One candidate at a time, PET-MAD-S 1.6 calculations in UPET give the bulk modulus of 10 crystals that contain molybdenum, until one reaches 187.8 GPa within 5.0 GPa.

Values of the volume per atom, known from earlier calculations, are available for every candidate:

```
candidate   structure  volume per atom (Å³)
WMoSi3Ge         Amm2                  13.7
WMoBiP3            Cm                  17.1
Ti2MoCN2         P3m1                   9.9
WMoO6            P2_1                  13.7
W3Mo2Si10        Fmmm                  13.3
TiMoGe2          P4mm                  15.5
SrHfMoO6        F-43m                  13.9
Nb3Mo5           C2/m                  16.5
NbMo2N3        P6_322                  10.3
ZrTa2MoSi2       Fmm2                  16.3
```

In crystals that contain molybdenum, the bulk modulus is mostly lower when the volume per atom is larger, as earlier results show. The search uses this trend to pick candidates.

Calculation of WMoBiP3 comes first and gives 147.1 GPa.

With the value too low, TiMoGe2 follows, with a smaller volume per atom of 15.5 Å³. It yields 144.1 GPa.

Against expectation, TiMoGe2 moves the result away from the target. Since volume per atom does not account for everything, the search proceeds. To raise the result, the search moves to a smaller volume per atom, choosing WMoSi3Ge (13.7 Å³). Its result is 191.3 GPa.

The value meets the target 187.8 GPa within the tolerance, so this crystal is the result of the search.